Which of the single layers has the wanted ionisation energy

This section searches 10 single layers for an ionisation energy of 5.438 eV, with a tolerance of 0.090 eV. The calculations use HSEsol in VASP and proceed candidate by candidate. The crystal structures had been relaxed beforehand with a different method, PBEsol. The band gap of each candidate has been calculated before. The table that follows reports these results.

| candidate | band gap (eV) |
|---|---|
| GeSnPI | 1.438 |
| MgO | 4.359 |
| W3MoTe8 | 1.644 |
| Sn4TeSe3 | 0.921 |
| GeO | 3.172 |
| WO2 | 2.055 |
| BiCl3 | 4.309 |
| Ge4SeS3 | 1.662 |
| RbI | 4.965 |
| Sc2PbTe4 | 1.320 |

Among single layers, a larger band gap has mostly gone with a higher ionisation energy in earlier results. The search uses this to choose among the candidates.

We begin with RbI, which gives 6.411 eV. The result exceeds the target. We therefore turn to BiCl3, whose band gap of 4.309 eV is smaller. Its value is 8.438 eV. For BiCl3, the value moved the wrong way. So the band gap does not decide the matter alone. The search proceeds. The next candidate, Sn4TeSe3, has a smaller band gap of 0.921 eV, since the last result was too high. It gives 4.280 eV. The straight line through the previous two results points to a band gap of about 1.865 eV. The nearest candidate left is WO2, whose band gap is 2.055 eV. The result is 7.061 eV. The last two results define a straight line. It reaches the target at a band gap of roughly 1.393 eV, so GeSnPI, at 1.438 eV, is next. Its value is 5.462 eV. This lies within the tolerance. This crystal is the one that was sought.